**Setting the thickness of a film with (010) faces so that AlGa3As2P2 (Cm) has the required ionisation energy**

Problem: at which thickness of a film with (010) faces does the ionisation energy of AlGa3As2P2 (Cm) reach 5.234 eV, to within 0.020 eV? This is answered by calculations with PBE in CP2K. Structural relaxation had been carried out beforehand with PBEsol. We may carry out runs at 3.9, 5.9, 7.9 and 9.8 Å and at no intermediate or additional settings.

The first run, at 7.9 Å, gives 5.302 eV. Too high, but the direction cannot be judged from one point. A second run at 9.8 Å gives 5.244 eV. The result agrees with the target of 5.234 eV within the tolerance, so no further runs are needed.